The aim is to find the share of Zr replaced by Hf at which ZrS2 (Pca2_1) has a band gap of 0.94 eV, to within 0.01 eV. I use PBE in SIESTA. The geometries come from an earlier relaxation with PBEsol. Runs are available at 0, 25, 50, 75 and 100 % and at no other settings.

Starting at 25 %, I get 0.88 eV. This is too low. A single run does not tell me the direction, so I add a run at 50 % and get 0.94 eV. This meets the target within the tolerance, which ends the search after two runs.